A search among crystals that contain cobalt for a given net spin moment per atom: progress report

We are looking for a crystal among 12 crystals that contain cobalt whose net spin moment per atom is 1.7 μB, to within 0.1 μB. Each candidate is calculated with rVV10 in VASP 6.6.1, one after the other. Before these calculations, the structures had already been relaxed with PBEsol. We start from the density of states near the Fermi level of each candidate, which earlier calculations provide:

```
candidate,structure,DOS within 0.2 eV of the Fermi level (states/eV per atom)
ThCo2Si2,I4/mmm,0.71
CoAu2Pd3Sn2,Pmm2,0.64
CoNi2,P-3m1,1.18
Fe2Co3Ni2Pt,Pmmm,0.78
Co4Pt5,I4/mmm,1.00
TiCo,P-3m1,1.37
CoGe,P-3m1,0.85
Al4CoNi2Ru,Pmmm,0.35
MnCoNi2,C2/m,1.42
MnAl2Co,P4/mmm,0.65
Fe2CoNi,Heusler,1.50
AlCo2Cu2,Imm2,0.66
```

We let earlier results guide the search. For crystals that contain cobalt, those with a higher density of states near the Fermi level have mostly shown a larger net spin moment per atom.

For the first candidate, TiCo, the result is 0.7 μB. That is too low, so the next candidate should have a higher density of states near the Fermi level. We chose Fe2CoNi, whose density of states near the Fermi level is 1.50 states/eV per atom, and it gives 1.9 μB. A linear estimate from the two most recent results gives a density of states near the Fermi level of about 1.48 states/eV per atom. The nearest remaining crystal is MnCoNi2, with 1.42 states/eV per atom, and it gives 1.3 μB. The search has ended without a match. Taken together, the results so far and the rule that guided the search place the wanted crystal at density of states near the Fermi level between 1.42 states/eV per atom and 1.50 states/eV per atom, but none of the untried candidates falls in that range. The nearest result came from Fe2CoNi, at 1.9 μB.